### Locating a given formation energy among crystals of space group Cm that contain carbon

The question addressed was which of 8 crystals of space group Cm that contain carbon would have a formation energy of −0.586 eV/atom with a tolerance of 0.040 eV/atom. Calculations with r2SCAN in VASP 6.6.1 were performed on one candidate at a time.

Earlier calculations had already provided the volume per atom for each candidate, as shown below.

```
candidate   volume per atom (Å³)
Ta2W4CN5                  10.479
GePb3C2                   22.682
SiGe5C4                   13.253
ZrSi2Ge2C                 17.974
TiCrCN                     9.412
Si7SnC8                   10.971
GePb6C                    29.198
Si7GeSn2C2                18.420
```

Earlier results for crystals of space group Cm that contain carbon showed that those with a larger volume per atom mostly had a higher formation energy, and this guided the choice of candidates. For SiGe5C4, the first candidate, the calculated formation energy was 0.352 eV/atom. The value lay above the target, so the search moved to a smaller volume per atom. For TiCrCN, with 9.412 Å³, the calculation gave −0.968 eV/atom. A straight line through the last two results put the target at a volume per atom of about 10.524 Å³. Of the candidates left, Ta2W4CN5 came nearest, at 10.479 Å³, and it gave −0.541 eV/atom. After three runs, the search was closed without a result. The rule that guided it, applied to the values already obtained, called for a volume per atom between 9.412 Å³ and 10.479 Å³. No candidate that remained untried fell within these bounds, and the nearest value found was −0.541 eV/atom, for Ta2W4CN5.